The objective is to find, among 14 crystals that contain bismuth, a crystal whose volume per atom is 18.65 Å³ within 0.70 Å³. Each candidate is calculated separately with SevenNet-l3i5 in SevenNet. Each candidate is listed below together with its known mean atomic mass.

```
candidate          structure  mean atomic mass (u)
Li5Bi                    R32                 40.61
BaCaMn2Bi4              P4mm                140.40
TaBiN2Cl2               Cmmm                 81.47
AlBiO3      cubic perovskite                 56.79
Li2BiSbTe4              Pmma                106.88
Sr6GaBiO2             P4/mmm                 83.64
GaInBi2                 P3m1                150.63
Pt4Bi7Sb                  R3                197.08
KTi2BiO6                Amm2                 43.98
LiBiO3                    R3                 52.78
CaRuPbBiO6             F-43m                 65.33
KBiO2                   R-3m                 70.02
AuBi                  P4/mmm                202.97
CuBiCl4                 Cmmm                 69.05
```

Within crystals that contain bismuth, earlier results show a larger volume per atom for most of those with a higher mean atomic mass. This serves as a guide in choosing among the candidates.

For Pt4Bi7Sb, the first candidate, the calculated volume per atom is 26.16 Å³.

Since the result exceeds the target, the next candidate should have a lower mean atomic mass. This is BaCaMn2Bi4 (140.40 u), which gives 30.01 Å³.

The calculation for BaCaMn2Bi4 runs against the rule of thumb, moving the result away from the target. Other influences besides the mean atomic mass must be present. The search continues. With the result too high, a candidate with a lower mean atomic mass is selected, namely CaRuPbBiO6 at 65.33 u. It yields 14.79 Å³.

From a straight line through the previous two results, the target should lie at a mean atomic mass of about 84.37 u. The nearest remaining crystal, Sr6GaBiO2 at 83.64 u, gives 27.98 Å³.

Using a linear estimate from the last two results, the target corresponds to a mean atomic mass of about 70.69 u. KBiO2 is closest with 70.02 u, and its calculation yields 18.00 Å³.

This crystal matches the target of 18.65 Å³ within the tolerance. The search ends after five runs.